We look for the strain along [100] under uniaxial stress that gives TiPd (Pmma) a mean nearest-neighbour distance of 2.7003 Å, within 0.0030 Å, using HSE06 calculations in the unnamed plane-wave code. The available runs cover -3.6, -2.4, -1.2 and 0 % and nothing in between.

At 0 %, the first calculation yields 2.7174 Å. So far the result is too high, and stretching a crystal usually moves its atoms apart. That points the search toward -2.4 %, where the value becomes 2.6800 Å. Drawing a straight line through the last two points puts the target near -1.1 %. The closest setting we can use is -1.2 %, and it yields 2.6983 Å. With the target reached within the tolerance, no further runs are needed. In total the search took three runs.